The task is to find a crystal with an effective electron mass of 0.52 mₑ, within 0.02 mₑ, among 10 crystals of four elements. Calculations run one by one with PBE in GPAW 26.7.0. Relaxation of the structures preceded these runs and used PBEsol. The following table gives the band gap of each candidate. All values come from earlier calculations.

| candidate | structure | band gap (eV) |
|---|---|---|
| AlGaHgTe4 | I-4 | 1.2 |
| Ga6Sb2AsP3 | P1 | 0.6 |
| BaSrZr2O6 | Amm2 | 3.3 |
| Ga2InAs2P | Imm2 | 0.4 |
| TaPb2BiO6 | Fm-3m | 0.5 |
| HfAg4Se2S2 | P-42_1m | 1.0 |
| Al2In3SbAs4 | Cm | 0.3 |
| Ge2SnTe2Se | P3m1 | 0.4 |
| Zn2CdTeS2 | P3m1 | 0.4 |
| Y2SiGeO7 | Cm | 4.6 |

For crystals of four elements, earlier results link band gap and effective electron mass. A larger band gap mostly means a larger effective electron mass. The next candidate is chosen on that basis. Starting candidate: Zn2CdTeS2, with 0.11 mₑ. Too low. So the next pick has a larger band gap. BaSrZr2O6, with 3.3 eV, gives 0.53 mₑ. The target was 0.52 mₑ. This crystal meets it. No further candidates are needed.